Which of the 12 crystals that contain gallium has a band gap of 2.99 eV, within 0.10 eV? We calculate the band gap of one candidate after another with GLLB-SC in GPAW. The crystal structures had been relaxed beforehand with a different method, PBE. What we know beforehand is the mean atomic mass of every candidate, listed here:

```json
[
  {"candidate": "ZnGa2S4 (I-42m)", "mean atomic mass (u)": 47.6},
  {"candidate": "Al2GaP3 (Cc)", "mean atomic mass (u)": 36.1},
  {"candidate": "AlGaIn2N4 (P222_1)", "mean atomic mass (u)": 47.8},
  {"candidate": "GaInO3 (P6_3/mmc)", "mean atomic mass (u)": 46.5},
  {"candidate": "Ga3InAsP3 (Amm2)", "mean atomic mass (u)": 61.5},
  {"candidate": "GaInN2 (I-42d)", "mean atomic mass (u)": 53.1},
  {"candidate": "Al2Ga4Sb3P3 (P-4m2)", "mean atomic mass (u)": 65.9},
  {"candidate": "Ga2S3 (Cc)", "mean atomic mass (u)": 47.1},
  {"candidate": "Ga3AlN4 (Pc)", "mean atomic mass (u)": 36.5},
  {"candidate": "GaCuPCl (I2_12_12_1)", "mean atomic mass (u)": 49.9},
  {"candidate": "GaP (R-3m)", "mean atomic mass (u)": 50.3},
  {"candidate": "ScAl2GaO6 (R3)", "mean atomic mass (u)": 26.5}
]
```

Earlier results for crystals that contain gallium show that those with a higher mean atomic mass mostly have a smaller band gap, and we use this to guide the choice of the next candidate. Beginning with Al2Ga4Sb3P3, we find a band gap of 0.73 eV. The result is too low, so we pick GaInN2, which has a lower mean atomic mass of 53.1 u. Its calculation gives 1.04 eV. As this falls short, the next choice is GaInO3, whose mean atomic mass of 46.5 u is lower, and its result is 3.21 eV. A linear estimate based on the last two results gives a mean atomic mass of about 47.2 u, and Ga2S3, with 47.1 u, is closest among the remaining candidates. Its result is 3.06 eV. For Ga2S3 we obtain 3.06 eV, close enough to 2.99 eV, so the search is complete after four runs.